## Screening crystals that contain tin for a target Fermi velocity

You want to know which of 15 crystals that contain tin comes to a Fermi velocity of 9.08 ×10⁵ m/s, give or take 0.30 ×10⁵ m/s. I work through them one at a time with r2SCAN in the unnamed plane-wave code. We already have the mean nearest-neighbour distance for every candidate from earlier calculations. They are:

| candidate | mean nearest-neighbour distance (Å) |
|---|---|
| LaSn3 (Cu3Au type) | 3.3931 |
| GaSn (I-4m2) | 2.8431 |
| SiSn (R-3m) | 2.5549 |
| InAuSn (half-Heusler) | 2.8728 |
| In3Sn (Cmmm) | 3.3114 |
| SnPb (I-4m2) | 3.1447 |
| In3Sn (Cm) | 2.8771 |
| AlSn (WC type) | 2.9182 |
| CuPd2Sn (P4/mmm) | 2.7170 |
| InSn (C2/m) | 3.3091 |
| NiCu2Sn (F-43m) | 2.5946 |
| AuRhSn2 (P-3m1) | 2.7113 |
| CuAuSnBi (P3m1) | 2.7049 |
| AgSn3 (I4/mmm) | 3.2281 |
| Fe2RuSn (F-43m) | 2.6475 |

I let earlier results for crystals that contain tin guide the choice. In those, the Fermi velocity is mostly higher where the mean nearest-neighbour distance is larger.

My first calculation is for In3Sn (Cmmm) and gives 10.69 ×10⁵ m/s.

That is too high, so I take a crystal with a smaller mean nearest-neighbour distance next: SnPb, whose mean nearest-neighbour distance is 3.1447 Å. It gives 12.76 ×10⁵ m/s.

The result for SnPb moves away from the target, against the rule of thumb, so the mean nearest-neighbour distance is not all that counts. Since the result lies above the target, I pick GaSn, whose mean nearest-neighbour distance is smaller at 2.8431 Å. It gives 11.76 ×10⁵ m/s.

Since the result lies above the target, I pick NiCu2Sn, whose mean nearest-neighbour distance is smaller at 2.5946 Å. It gives 9.07 ×10⁵ m/s.

That is within the tolerance, so this is the crystal the search was for.